The question is which of 11 films with (11-20) faces that contain arsenic has an electron affinity of 4.71 eV, within 0.04 eV. We calculate the electron affinity with PBE in VASP 6.6.1, one candidate at a time. So before starting, here is the band gap of each candidate, as found in earlier calculations.

| candidate | crystal structure | film | band gap (eV) |
|---|---|---|---|
| Al4SbAsP2(11-20) | R3m | 4.1 Å | 1.9 |
| AlGa4As5(11-20) | R3m | 4.1 Å | 1.6 |
| In2B2AsP3(11-20) | – | 7 Å, As at the surface | 0.5 |
| AlInAsP(11-20) | R3m | 12.4 Å | 1.1 |
| Cd2Si2As3P(11-20) | – | 8 Å, P at the surface | 0.4 |
| Al4BiSbAs2(11-20) | R3m | 10.7 Å | 0.4 |
| Ga3In2As5(11-20) | R3m | 8.4 Å | 1.0 |
| In4CdAs4S(11-20) | R3m | 4.3 Å | 1.5 |
| Al5As4P(11-20) | R3m | 8.0 Å | 1.2 |
| In5As3P2(11-20) | R3m | 6.5 Å | 0.6 |
| Al2Ga2Sb3As(11-20) | R3m | 6.5 Å | 0.1 |

We can lean on what is known for films with (11-20) faces that contain arsenic. There, those with a larger band gap have mostly shown a smaller electron affinity, and this guides the choice. First we calculate Cd2Si2As3P(11-20). The result is 4.58 eV. Since that's too low, we look for a smaller band gap. For Al2Ga2Sb3As(11-20) the band gap is 0.1 eV, and the result is 4.71 eV. This is close enough to the target of 4.71 eV, so the search can stop with this crystal.